Calculations with PET-OMAD-S in UPET are used to find out which pressure brings the longitudinal speed of sound of ZrB2 (P6/mmm) to 9.028 km/s, to within 0.020 km/s. Only a fixed set of settings is available for the runs, namely 0, 2.5, 5, 7.5 and 10 GPa.

A first run is made at 0 GPa, and it gives 8.885 km/s. Since the first result was too low and it came from the setting at the very end of the range, the search had to move in the only direction left. This led to 5 GPa, which gave 9.034 km/s.

With this value inside the tolerance, the search is finished. If the runs are interpolated, the setting for exactly 9.028 km/s comes out as about 4.80 GPa.